Tuning the mean nearest-neighbour distance of AlGa2In3Se6 (single layer) by biaxial strain in its plane

Using VASP with PBEsol, runs at several values of the biaxial strain in its plane are made until the mean nearest-neighbour distance of AlGa2In3Se6 (single layer) is within 0.0020 Å of 2.5667 Å. Runs are available only at the following settings: 0, +1.2, +2.4 and +4.8 %.

A first run at 0 % yields 2.5442 Å.

The value so far is too low. Since stretching a crystal usually moves its atoms apart, the next setting to try is +2.4 %, and it gives 2.5665 Å. This is close enough to 2.5667 Å, so no further runs are needed.